**Matching a required electron affinity within films that contain phosphorus**

Among 14 films that contain phosphorus, the aim is an electron affinity of 4.646 eV (tolerance 0.090 eV). Candidates are calculated one by one using r2SCAN in VASP 6.6.1.

For each candidate, the mean nearest-neighbour distance is known from earlier calculations and is listed below.

| candidate | crystal structure | film | mean nearest-neighbour distance (Å) |
|---|---|---|---|
| Ga6As5P(010) | Cm | 6.0 Å | 2.408 |
| Ga2In3P5(100) | C2 | 18.0 Å | 2.422 |
| In5As4P(100) | I-4m2 | 8.6 Å | 2.599 |
| BaCd2P2(10-11) | P-3m1 | 10.3 Å | 2.742 |
| Al4SbAs2P(11-20) | P3m1 | 8.2 Å | 2.416 |
| B3P2N(100) | Imm2 | 7.5 Å | 1.666 |
| Al2In2BP5(010) | Cm | 7.7 Å | 2.221 |
| ZnSiAsP(010) | Cc | 7.7 Å | 2.294 |
| Mg3P2(111) | Pn-3m | 10.4 Å | 2.530 |
| OsP2(010) | Pnnm | 5.9 Å | 2.240 |
| In3AsPN(11-20) | P3m1 | 7.9 Å | 2.342 |
| TaNbP2(010) | Pc | 14.1 Å | 2.486 |
| Al4GaAsP4(010) | Cm | 5.8 Å | 2.343 |
| Cd2PCl(11-20) | P3m1 | 4.3 Å | 2.469 |

The choice of the next candidate follows a trend seen in earlier results for films that contain phosphorus: a larger mean nearest-neighbour distance mostly accompanies a smaller electron affinity.

1. The first candidate is Al4SbAs2P(11-20), with an electron affinity of 3.766 eV.
2. To raise the result, the search moves to a smaller mean nearest-neighbour distance with Al2In2BP5(010) (2.221 Å), which gives 4.142 eV.
3. Too low: the next candidate needs a smaller mean nearest-neighbour distance. B3P2N(100), at 1.666 Å, yields 4.584 eV.

No further candidates need to be examined, since this crystal meets the tolerance.